This section concerns the pressure needed for the change in volume per atom of HfSe2 (CdI2 type) to reach -3.09 %, within a tolerance of 0.30 %. I ran r2SCAN+D3(BJ) calculations in VASP at successive settings. Calculations can be carried out only at the following settings: 1, 2, 3 and 4 GPa.

I began at 2 GPa and obtained -5.20 %. The result is too low, but one point cannot show the direction of change, so I added a run at 4 GPa. This gave -8.69 %. A straight line through the last two runs reaches the target at about 0.8 GPa. The nearest available setting is 1 GPa, which gave -2.94 %. The result agrees with the target within the tolerance, and the search was complete after three runs.